At what biaxial strain in the (0001) plane does the band gap of AlB2N3 (P6_3mc) reach 3.712 eV, within 0.010 eV? Calculations with PBE in PySCF answer this. Before these calculations, the crystal structures had been relaxed with another method, LDA. The choice of settings is fixed. Calculations can be done at -0.5, 0, +0.5 and +1 %, and at no other values.

The search begins at +1 %, with a result of 3.994 eV.

The first run used the setting at one end of the range. Its result was too high. Only settings on one side remain, so 0 % comes next. It gives 3.808 eV.

The linear estimate from the last two runs is -0.52 %. Nearest to that is -0.5 %, which gives 3.708 eV.

It meets the tolerance. In total the search took three runs.